### Searching crystals that contain zinc for one with the wanted mean nearest-neighbour distance

To find which of 13 crystals that contain zinc has a mean nearest-neighbour distance within 0.03 Å of 2.45 Å, I calculated the candidates in turn with rev-vdW-DF2, using CP2K 2026.2.

Here are the candidates with their mean atomic mass, which I had beforehand:

| candidate | mean atomic mass (u) |
|---|---|
| Zn2SnO4 (Imma) | 44.78 |
| ZnS (wurtzite) | 48.72 |
| ZnSnO3 (R3c) | 46.42 |
| ZnSnS2 (P-6m2) | 62.05 |
| NaZn2AlTe4 (I-42m) | 86.39 |
| LiZnPTe2Se2 (C2) | 73.78 |
| Zn2TeSe (P-4m2) | 84.33 |
| ZnCdTe2 (P3m1) | 108.25 |
| MgZnO2 (R-3m) | 30.42 |
| MgSc4ZnSe8 (F-43m) | 64.38 |
| ZnHgTeSe (Pmm2) | 118.14 |
| Zn2TeS (P-4m2) | 72.60 |
| RbZn4As3 (P4/mmm) | 71.47 |

Earlier results for crystals that contain zinc show that those with a higher mean atomic mass mostly have a larger mean nearest-neighbour distance, so I used that to guide my choice.

The first crystal I calculated was MgZnO2, which gave 2.14 Å. That was too low. I tried ZnSnS2 next, with a mean atomic mass of 62.05 u, which is higher, and found 2.46 Å. So this one fits, and I did not need to look further.